### Target volume per atom of Hf3Te2 (I4/mmm): scan over biaxial strain in the (001) plane

The task was to find the biaxial strain in the (001) plane at which the volume per atom of Hf3Te2 (I4/mmm) reached 25.9 Å³, within 0.1 Å³. This was answered with calculations using rVV10 in the unnamed plane-wave code. Only the settings -1.2, 0, +1.2 and +2.4 % were accessible to the calculations.

Starting at 0 %, the calculation returned 25.6 Å³.

The value at that point was too low. Since stretching a crystal usually gives it more volume, the next run used +1.2 %, which gave 26.0 Å³. This was within the tolerance, and the search ended there.